Goal: find the biaxial strain in the (100) plane that brings the volume per atom of K6Si2O7 (P2_1/c) to 17.346 Å³ within 0.040 Å³, using CHGNet 0.3.0+D3(BJ) calculations in the chgnet package. Runs are available only at 0, +1.5, +3 and +4.5 %.

The first run, at 0 %, gives 17.034 Å³. It is known that stretching a crystal usually gives it more volume. The value I have is too low, so I stepped to +3 % on the appropriate side and obtained 17.602 Å³.

A linear estimate from the last two points puts the target near +1.6 %. I ran the closest setting, +1.5 %, and got 17.325 Å³. This is close enough to the target of 17.346 Å³, and the search ends after three runs.

For reference, I have collected all runs in the table that follows, in the order in which they were made.

```
strain (%)  volume per atom (Å³)
0                         17.034
3                         17.602
1.5                       17.325
```